Runs with PBEsol in VASP are used to find the share of Hf replaced by Ti at which Hf (hcp) has a lattice parameter b of 5.21 Å, to within 0.02 Å. Calculations are available only at the following settings: 0, 25, 50, 75 and 100 %.

The first setting tried is 75 %, and the value there is 5.12 Å. The value is too low. As a single run gives no direction, a second is made at 100 %, giving 5.01 Å. A linear estimate from the last two runs puts the target at about 55 %. The closest setting available is 50 %, and it gives 5.21 Å. That is close enough to 5.21 Å, and no further runs are made. In total three runs were needed.